We searched 11 crystals with the zinc-blende structure for a crystal whose band gap equals 2.11 eV to within 0.08 eV, calculating one candidate at a time with PBE+U in VASP.

Earlier calculations had given the volume per atom of every candidate. These values are collected in the following table.

```
candidate  volume per atom (Å³)
PbSe                     40.943
CdSe                     29.820
ZnTe                     29.222
CuCl                     20.297
CuBr                     23.891
ZnSe                     23.162
CdS                      26.098
CuI                      28.833
ZnS                      19.700
MgSe                     26.898
HgSe                     30.828
```

Earlier results for crystals with the zinc-blende structure had shown a tendency for those with a larger volume per atom to have a smaller band gap, and the search made use of this.

Starting with HgSe, we obtained 0.00 eV.

Since the value fell short of the target, the next candidate had a smaller volume per atom. This was ZnS (19.700 Å³), which gave 2.45 eV.

Fitting a straight line to the last two points gave a volume per atom of roughly 21.244 Å³ for the target. The candidate nearest to this, CuCl (20.297 Å³), gave 2.07 eV.

With this result, the crystal that was looked for had been found.